# The biaxial strain in the (010) plane at which Ba4P2ClF (C2/m) attains a given volume per atom

A search was made for the biaxial strain in the (010) plane at which the volume per atom of Ba4P2ClF (C2/m) equals 33.38 Å³ to within 0.04 Å³, using PBE+D4 as implemented in CP2K 2026.2. Only the settings -0.5, 0, +0.5 and +1 % can be examined, as the runs are restricted to these values.

The value obtained at 0 %, the starting point, is 32.93 Å³. Because stretching a crystal usually gives it more volume, a result that is too low points to the side of the range where +0.5 % lies, and the run at that setting gave 33.16 Å³. A straight line through the last two results reaches the target at about +0.98 %. The nearest available setting is +1 %, which gives 33.39 Å³. At +1 %, with 33.39 Å³, the target of 33.38 Å³ is met after three runs in total.